### The biaxial strain in the (100) plane that gives MgZn4O5 (Cm) a chosen volume per atom

For MgZn4O5 (Cm), the volume per atom depends on biaxial strain in the (100) plane. The aim is a value of 11.871 Å³, within 0.008 Å³. The calculations are done with PET-OMAD-S in UPET. The settings at which a calculation may be performed are restricted to -0.5, 0, +0.5 and +1 %.

A first calculation at 0 % gives 11.820 Å³. So far the result was too low. It is known that stretching a crystal usually gives it more volume. That pointed to +1 % as the next setting. The run gave 11.926 Å³. Draw a straight line through the last two results. It meets the target near +0.48 %. The closest setting is +0.5 %, which gives 11.875 Å³. The value is close enough to the target. No further runs are needed.

The table below lists every run. The runs appear in the order in which they were made.

```
strain (%)  volume per atom (Å³)
0                         11.820
1                         11.926
0.5                       11.875
```